### Ag (hcp): biaxial strain in the (0001) plane required for a target basal-plane Drude plasma energy

At what biaxial strain in the (0001) plane does the basal-plane Drude plasma energy of Ag (hcp) come to 8.996 eV, within 0.009 eV? This is settled by calculations with PBEsol in VASP. Runs could be performed at -0.5, 0, +0.5 and +1 % and at no other settings.

The first run, at 0 %, gives 9.034 eV. With the value too high and only one run so far, a second run at +1 % is needed. It yields 8.907 eV. A straight line through the last two runs reaches the target at about +0.30 %. The nearest available setting, +0.5 %, gives 8.995 eV. The search thus ends after three runs, the target of 8.996 eV being met within the tolerance.